Using HSE06@PBE in GPAW, we search for the biaxial strain in the (001) plane that brings the minimum direct gap of K4NaCl5 (C2/m) to 6.15 eV, accepting any result within 0.01 eV. The crystal structures were relaxed beforehand with PBE, a different method from the one used for these values. The calculations can be done at -2, -1, 0, +1 and +2 % and at no other settings.

A first run at 0 % yields 6.29 eV. Too high, and with one run we do not know in which direction to change the setting. The second run, at -2 %, gives 6.34 eV. The direction was wrong. On the other side, at +1 %, the result is 6.22 eV. Taking a straight line through the last two runs, we expect the target near +2.7 %. The run at +2 %, the nearest setting available, gives 6.16 eV. The value is within the tolerance, and we stopped the search at this point, after four runs in total.